From a set of 11 crystals that contain germanium, a crystal with a maximum zone-centre phonon frequency without LO shift of 468.89 cm⁻¹, within 30.00 cm⁻¹, is to be found by successive r2SCAN calculations with VASP 6.6.1. Known values of the mean atomic mass are given for all candidates in the following table.

```json
[
  {"candidate": "GeSn2C (Pmm2)", "mean atomic mass (u)": 80.52},
  {"candidate": "SiGeO4 (Cmmm)", "mean atomic mass (u)": 27.45},
  {"candidate": "GeSnO4 (F-43m)", "mean atomic mass (u)": 42.56},
  {"candidate": "Si7Ge (R3)", "mean atomic mass (u)": 33.65},
  {"candidate": "Si7Ge (I-42m)", "mean atomic mass (u)": 33.65},
  {"candidate": "Rh3Ge2Se2 (R-3m)", "mean atomic mass (u)": 87.42},
  {"candidate": "Ni3Ge (Cu3Au type)", "mean atomic mass (u)": 62.18},
  {"candidate": "PtGeTeS (R3m)", "mean atomic mass (u)": 106.84},
  {"candidate": "GePb (zinc blende)", "mean atomic mass (u)": 139.91},
  {"candidate": "Si7Ge (Pmm2)", "mean atomic mass (u)": 33.65},
  {"candidate": "GeTe (R3m)", "mean atomic mass (u)": 100.11}
]
```

For crystals that contain germanium, it is known from earlier results that the maximum zone-centre phonon frequency without LO shift is mostly lower where the mean atomic mass is higher. This relation is applied when candidates are chosen. Calculation of the first candidate, Ni3Ge, gives 297.99 cm⁻¹. The result lies below the target, and the next candidate is therefore Si7Ge (R3), whose mean atomic mass is lower at 33.65 u. A value of 448.21 cm⁻¹ is obtained. The target of 468.89 cm⁻¹ is thus met by this crystal, and no further candidates were examined.